Among 10 crystals with the wurtzite structure, one with a lattice parameter c of 6.783 Å is sought. The tolerance is 0.100 Å. Candidates are calculated one after the other with r2SCAN in GPAW. The table below gives the known mean atomic mass of each candidate.

| candidate | mean atomic mass (u) |
|---|---|
| HfS | 105 |
| BeS | 21 |
| RuAs | 88 |
| SiC | 20 |
| BeSe | 44 |
| ZrS | 62 |
| ZnO | 41 |
| GaP | 50 |
| InN | 64 |
| AlN | 20 |

Earlier results for crystals with the wurtzite structure show a trend. Those with a higher mean atomic mass mostly have a larger lattice parameter c. This guides the choice. The rule applies only to crystals with the wurtzite structure. A first calculation for ZrS gives 7.992 Å. That is too high. The next candidate has a lower mean atomic mass. It is ZnO, with a mean atomic mass of 41 u. It gives 5.209 Å. The last two results suggest, on a straight line, a mean atomic mass of about 53 u. The nearest candidate still open is GaP (50 u). Its result is 6.366 Å. The search ends without a match. The results so far and the search rule put the wanted mean atomic mass between 50 u and 62 u. No untried candidate falls in that range. The closest result came from GaP, at 6.366 Å. The search took three runs.